### Locating a desired maximum atomic spin moment among crystals of space group P4/nmm

Which of 10 crystals of space group P4/nmm comes to a maximum atomic spin moment of 2.536 μB, within 0.100 μB? Calculations with PBEsol in GPAW, made one candidate at a time, answer this. For each candidate, the volume per atom was already available from earlier calculations. These values are as follows.

```
candidate  volume per atom (Å³)
LiFeAs                   14.241
BaCoPF                   17.854
LaMnSi                   19.803
FeRu                     12.194
KMnBi                    29.310
LaCrAsO                  17.866
NiCu                     10.879
MnAuSb                   18.716
MnCdSb2                  22.196
Ti2Cu3                   13.367
```

Earlier results for crystals of space group P4/nmm show that those with a larger volume per atom mostly have a larger maximum atomic spin moment, and I used this to guide the choice.

A first calculation for Ti2Cu3 gave 0.197 μB.

As the result was below the target, the next candidate needed a larger volume per atom. MnCdSb2, with 22.196 Å³, gave 3.163 μB.

From the last two results, a linear estimate pointed to a volume per atom of about 20.330 Å³. Among the remaining candidates, LaMnSi was closest, with 19.803 Å³, and its result was 1.806 μB.

The results and the search rule place the wanted crystal at a volume per atom between 19.803 Å³ and 22.196 Å³. Because no untried candidate lies in that range, the search ends here after three runs. Of the crystals computed, MnCdSb2 came nearest, at 3.163 μB.